For MgHf2ZnO6 (R3), the biaxial strain in the (0001) plane giving a volume per atom of 11.16 Å³, with a tolerance of 0.02 Å³, was searched for. The calculations were carried out at the PBEsol level using VASP 6.6.1. The accessible settings are restricted to -2.4, -1.6, -0.8 and 0 %, and no runs are possible at any other value.

A first calculation was made at −0.8 %, yielding 11.27 Å³. So far the result is too high. It is known that stretching a crystal usually gives it more volume. Accordingly, −2.4 % is chosen as the next setting, and 11.06 Å³ is obtained. A linear estimate from the two most recent runs gives about −1.64 %. Since −1.6 % is the nearest available setting, it was used. The result was 11.17 Å³. The target of 11.16 Å³ is thus met within the tolerance, and the search is ended after three runs.